The question here is at which pressure the mean nearest-neighbour distance of AlNi2Ag (F-43m) reaches 2.5558 Å, within 0.0030 Å. We answer it with CHGNet 0.3.0 calculations in the chgnet package. The available settings are limited to 0, 3, 6 and 12 GPa.

Starting at 0 GPa, the result is 2.5712 Å. Our current value is too high, and pressure usually brings the atoms closer together. The search therefore moves to 6 GPa, which gives 2.5410 Å.

From a straight line through the previous two runs, the estimate is about 3.1 GPa. The next run is at 3 GPa, as near to it as we can get, giving 2.5547 Å. This is close enough to the target, and no further runs are needed.